## Screening crystals that contain oxygen for a target Fermi velocity

To find which of 11 crystals that contain oxygen reaches a Fermi velocity of 1.1 ×10⁵ m/s within 0.2 ×10⁵ m/s, candidates are calculated in turn with AM05 in VASP 6.6.1.

For all candidates, the mean atomic mass is known in advance, as shown below.

| candidate | structure | mean atomic mass (u) |
|---|---|---|
| BaCaO2 | R-3m | 52.35 |
| LaO | rock salt | 77.45 |
| CoPtO2 | R-3m | 71.50 |
| PdRhO2 | R-3m | 60.33 |
| NbAlCO | P3m1 | 36.97 |
| Cu2O | antifluorite | 47.70 |
| InCuO2 | P3m1 | 52.59 |
| InPbO2 | P4/mmm | 88.50 |
| NbVCO | P3m1 | 42.96 |
| CoNiO2 | R-3m | 37.41 |
| AlCuO2 | P3m1 | 30.63 |

Among crystals that contain oxygen, a higher mean atomic mass has mostly gone together with a higher Fermi velocity in earlier results, and the search uses this as a guide.

Starting with InCuO2, we obtain 1.9 ×10⁵ m/s.

The value is above the target. The next candidate therefore has a lower mean atomic mass: Cu2O, at 47.70 u, gives 1.1 ×10⁵ m/s.

This is the crystal the search was looking for, so no further candidates need to be checked.